The pressure at which ScTaSn2O6 (Fm-3m) attains a volume per atom of 12.95 Å³, within 0.06 Å³, is sought through calculations with PET-MAD-S 1.6 in UPET. Values exist only at 0, 5, 10 and 20 GPa, with no intermediate settings.

Run one, at 0 GPa, gives 13.31 Å³. The value so far is too high. Since pressure lowers the volume per atom, the next run uses 5 GPa, which gives 12.92 Å³. The result matches the target of 12.95 Å³ within the tolerance, so the search ends after two runs.